**Which biaxial strain in the (001) plane gives ZnAg2SiS4 (I-4) the density we want?**

The task is to find the biaxial strain in the (001) plane at which ZnAg2SiS4 (I-4) has a density of 4.420 g/cm³, within 0.006 g/cm³, using r2SCAN calculations in VASP. The search is confined to -4.5, -3, -1.5 and 0 %, as these are the only settings at which runs can be made.

At 0 %, the starting point, the result is 4.380 g/cm³. It is well established that stretching a crystal usually lowers its density. Given that the current value is too low, -1.5 % is the natural next choice, and it yields 4.417 g/cm³. With that, the target of 4.420 g/cm³ is met within the tolerance after two runs.